How the volume per atom of GaIn3As4 (R3m) depends on strain along [0001] under uniaxial stress

At what strain along [0001] under uniaxial stress does the volume per atom of GaIn3As4 (R3m) come to 28.587 Å³, to within 0.030 Å³? I looked for it with PBE, run in VASP. Any run would have to use one of 0, +1.2, +2.4 and +3.6 %.

I started at 0 %. That gives 28.192 Å³.

Right now the value is too low. Since stretching a crystal usually gives it more volume, I moved to +2.4 %. The value there is 28.582 Å³. This one is within the tolerance. The search is finished.